Which of the crystals that contain aluminium reaches the wanted formation energy

Among 13 crystals that contain aluminium, one with a formation energy of -1.72 eV/atom (tolerance 0.06 eV/atom) is wanted. Candidates are calculated singly with LDA in CP2K. Earlier calculations give the following values of mean nearest-neighbour distance for the candidates.

| candidate | mean nearest-neighbour distance (Å) |
|---|---|
| AlBSbP (P3m1) | 2.141 |
| InAlSb2 (Pmn2_1) | 2.672 |
| InAlN2 (Pmma) | 1.846 |
| AlGa2In2P5 (R3m) | 2.375 |
| Al4SbAsP2 (Cm) | 2.396 |
| AlInCu2O4 (P-3m1) | 1.883 |
| AlSb2P3 (I-4m2) | 2.489 |
| Al8As5P3 (Pm) | 2.387 |
| Al4Ag (P-6m2) | 2.779 |
| AlGa2InAs4 (P-42m) | 2.465 |
| Sc2Al2GaN5 (R3m) | 1.930 |
| Al3Ga3As2N4 (P3m1) | 1.981 |
| Al2Ni (antifluorite) | 2.406 |

The choice of candidate follows a trend seen in earlier results for crystals that contain aluminium: a larger mean nearest-neighbour distance mostly comes with a higher formation energy.

The search begins with Al4Ag, whose formation energy is 0.00 eV/atom. Since the value is too high, we choose AlInCu2O4, whose mean nearest-neighbour distance is smaller at 1.883 Å. The result is -1.70 eV/atom. This is the crystal the search was looking for.